Here the task is to find the biaxial strain in its plane that brings the band gap of WMoSe4 (single layer) to 1.747 eV, with a tolerance of 0.010 eV. The runs are done with GFN1-xTB in tblite 0.8.0. The runs I have available cover -1.6, -0.8, 0, +0.8 and +1.6 % and nothing in between.

My first calculation is at 0 %. It gives 1.642 eV. This falls short of the target. To see which way the value moves, I add a run at -0.8 % and get 1.746 eV. That is within the tolerance, so I stop here.